# Volume per atom of Bi3SbTe6 (R3m) and the biaxial strain in the (0001) plane required for a given value

The volume per atom of Bi3SbTe6 (R3m) is to be brought to 32.634 Å³, within 0.030 Å³, by adjusting the biaxial strain in the (0001) plane. Each run is an LDA calculation in CP2K 2026.2. Only the settings -1.5, -1, -0.5 and 0 % may be used for the runs.

The search begins at 0 %, which gives 32.697 Å³. The search has so far produced a value that is too high. Because stretching a crystal usually gives it more volume, it proceeds to -0.5 %, where the result is 32.556 Å³. No available setting meets the target. Settings -0.5 % and 0 % are adjacent and bracket 32.634 Å³, yet both miss it by more than the tolerance. The nearer result, 32.697 Å³, comes from 0 %, and a straight line between the two results crosses the target at roughly -0.22 %.